At which biaxial strain in the (001) plane does the density of SrI2 (fluorite) reach 4.41 g/cm³, within 0.02 g/cm³? Calculations with PBE+D3(BJ) in VASP answer this. We can compute the crystal only at -1.5, 0, +1.5 and +3 %.

The first run, at 0 %, gives 4.53 g/cm³. The value so far is too high. Since stretching a crystal usually lowers its density, the next run moves to +3 %, which gives 4.31 g/cm³.

A linear estimate places the target around +1.6 %. We take the nearest setting, +1.5 %, and obtain 4.42 g/cm³. The run at +1.5 %, with 4.42 g/cm³, meets the target of 4.41 g/cm³. The search takes three runs.